### Finding the thickness of a film with (110) faces that gives CdS (zinc blende) a chosen minimum direct gap

We want to find the thickness of a film with (110) faces at which the minimum direct gap of CdS (zinc blende) comes to 1.388 eV, to within 0.020 eV, and use LDA calculations in VASP 6.6.1 for this purpose. Before these calculations, the structures were relaxed with a different method, PBE. We cannot choose the setting freely, because runs are possible only at 6.3, 10.5, 14.6 and 18.8 Å.

The first run, at 6.3 Å, gives 1.602 eV.
Since the first run, made at the end of the range, gave a value that was too high, every setting that could lower it lies on the same side. We take 14.6 Å next and find 1.233 eV.
The target is now enclosed by the runs at 6.3 Å and 14.6 Å. A run at 10.5 Å, in between, gives 1.382 eV.
The result therefore meets the target of 1.388 eV within the tolerance, and we end the search.

Each run mentioned above appears in the table that follows, in the sequence in which it was carried out.

| thickness (Å) | minimum direct gap (eV) |
|---|---|
| 6.3 | 1.602 |
| 14.6 | 1.233 |
| 10.5 | 1.382 |